Question: which of 9 crystals of space group I4mm has a transverse speed of sound of 2.02 km/s, within 0.10 km/s? The transverse speed of sound is calculated with PBEsol in the unnamed code, one candidate at a time.

From earlier calculations, the mean nearest-neighbour distance is known for every candidate. It is listed below.

```json
[
  {"candidate": "LaGa3Rh", "mean nearest-neighbour distance (Å)": 2.5984},
  {"candidate": "Ti2NbC2N", "mean nearest-neighbour distance (Å)": 2.1146},
  {"candidate": "Ta4CrRu3N4", "mean nearest-neighbour distance (Å)": 2.0926},
  {"candidate": "AlCuRu", "mean nearest-neighbour distance (Å)": 2.5340},
  {"candidate": "SrMg2InGe", "mean nearest-neighbour distance (Å)": 2.8696},
  {"candidate": "Y4Cu4Se3SO4", "mean nearest-neighbour distance (Å)": 2.3097},
  {"candidate": "Fe2Si3Ge", "mean nearest-neighbour distance (Å)": 2.3401},
  {"candidate": "Ba3SrNb2Al2O12", "mean nearest-neighbour distance (Å)": 2.1116},
  {"candidate": "Ac4BrCl3O4", "mean nearest-neighbour distance (Å)": 2.7213}
]
```

Earlier results for crystals of space group I4mm show a trend. Those with a larger mean nearest-neighbour distance mostly have a lower transverse speed of sound. This guides the choice.

First candidate: AlCuRu, giving 2.85 km/s.

Since the result is too high, the next candidate has a larger mean nearest-neighbour distance. This is Ac4BrCl3O4, with 2.7213 Å. Its result: 2.11 km/s.

The tolerance is met, so this is the crystal we wanted.